The question is at which strain along [1-100] under uniaxial stress the mean nearest-neighbour distance of GaFeO3 (R-3) reaches 1.955 Å, within 0.001 Å. Calculations with PET-OMat-S in UPET 0.3.1 answer it. The available runs are limited to -4.5, -3, -1.5 and 0 %.

The search starts at 0 %. This gives 1.962 Å. The next run uses −1.5 % and gives 1.955 Å. This choice follows from the last result, which was too high, and from the fact that stretching a crystal usually moves its atoms apart. With this, the target is reached. Two runs were needed in total.